Choice of biaxial strain in the (0001) plane for a target density in Bi2S3 (R-3m)

We look for the biaxial strain in the (0001) plane at which Bi2S3 (R-3m) has a density of 6.632 g/cm³, within 0.009 g/cm³. The runs use PET-MAD-S 1.6+D3(BJ) in UPET. The set of settings for which results can be obtained is limited to -1.5, -0.75, 0, +0.75 and +1.5 %.

The first run, at 0 %, gives 6.580 g/cm³. The value so far is too low. Since stretching a crystal usually lowers its density, the next run uses -1.5 %. It gives 6.681 g/cm³.

From the last two runs, a straight line puts the target near -0.77 %. Taking the closest setting, -0.75 %, gives 6.629 g/cm³. The result lies within the tolerance, and the search stops here, after three runs.

All runs are summarised below, in the order of execution.

```
strain (%)  density (g/cm³)
0                     6.580
-1.5                  6.681
-0.75                 6.629
```